### Searching crystals that contain magnesium for a given band gap

Aim: among 15 crystals that contain magnesium, find one with a band gap of 3.954 eV, within 0.100 eV. Candidates are calculated one by one with LDA in SIESTA 5.4.2. From earlier calculations, the candidates have the following values of mean nearest-neighbour distance.

\begin{tabular}{lrr}
\hline
candidate & structure & mean nearest-neighbour distance (Å) \\
\hline
Mg3CdTe3Se & Pmm2 & 2.68 \\
MgSe & P6\_3mc & 2.56 \\
MgV3Cu3Pd & P4mm & 2.54 \\
MgPbSe2 & R3m & 2.65 \\
MgAgBO3 & P6\_3/mmc & 1.69 \\
MgZr3 & Pm-3n & 2.86 \\
MgCdSe2 & P-3m1 & 2.76 \\
MgSnO2 & Imma & 2.05 \\
Mg2In2HgSn & Pm & 3.02 \\
Mg2ZnCdS2O2 & Pm & 2.08 \\
MgSnTe2 & P-6m2 & 2.82 \\
Mg3TeSeS & Imm2 & 2.55 \\
MgAl2H8 & P-3m1 & 1.65 \\
Mg3Zn & P6\_3/mmc & 2.89 \\
MgHgS2 & R3m & 2.46 \\
\hline
\end{tabular}

Among crystals that contain magnesium, a larger mean nearest-neighbour distance has mostly gone with a smaller band gap in earlier results. The search uses this as a guide, within crystals that contain magnesium.

MgV3Cu3Pd is calculated first and gives 0.000 eV.

Below the target, so the search moves to a smaller mean nearest-neighbour distance. MgAl2H8, with 1.65 Å, gives 3.925 eV.

That result meets the target of 3.954 eV, and the search stops after two runs.